Among 8 crystals of space group Cmmm, I am looking for one with a formation energy of −3.48 eV/atom, within 0.10 eV/atom. I calculate the formation energy one candidate at a time with LDA in the unnamed plane-wave code. Here is the mean atomic mass of every candidate, known in advance.

| candidate | mean atomic mass (u) |
|---|---|
| CoPdIr2Si8 | 64.54 |
| Ga2HgAs2 | 97.98 |
| NbSbTe4 | 120.84 |
| TiWO4 | 49.28 |
| NbPO4 | 31.31 |
| NbInO4 | 45.29 |
| ZrGe3O8 | 36.43 |
| ZrTi3O8 | 30.23 |

Earlier results for crystals of space group Cmmm show that those with a higher mean atomic mass mostly have a higher formation energy, and I used this to guide my choice.

Starting with NbPO4, I get −2.42 eV/atom for the formation energy. Since the result is too high, I moved to ZrTi3O8, whose mean atomic mass is lower at 30.23 u. The result is −3.46 eV/atom. This crystal is the one that matches the target of −3.48 eV/atom, so the search is complete.